Among 11 crystals of three elements, which one has a formation energy of −0.32 eV/atom, within 0.05 eV/atom? Calculations with LDA in CP2K 2026.2 check one candidate at a time.

The volume per atom of every candidate is known from earlier calculations. Here they are.

| candidate | structure | volume per atom (Å³) |
|---|---|---|
| In3Ni4Si3 | Pm | 14.5 |
| Mg3Ni4Si3 | Pm | 13.7 |
| In2SbN | P-4m2 | 23.2 |
| CoPO3 | P4mm | 9.6 |
| Mo4SeS | P3m1 | 15.5 |
| Ga3P2N | P3m1 | 16.8 |
| B8AsN7 | Fmm2 | 9.7 |
| SiPbC2 | P3m1 | 13.4 |
| TiInP2 | P4/mmm | 17.6 |
| V2GaC | P6_3/mmc | 11.3 |
| Ti5CN4 | C2/m | 9.2 |

Earlier results for crystals of three elements show that a larger volume per atom mostly goes with a higher formation energy. We use this to choose.

First candidate: Mo4SeS. Result: 0.06 eV/atom. The value is too high. A smaller volume per atom should help, so we try Mg3Ni4Si3 (13.7 Å³). It gives −0.35 eV/atom. This crystal matches the target. The search ends.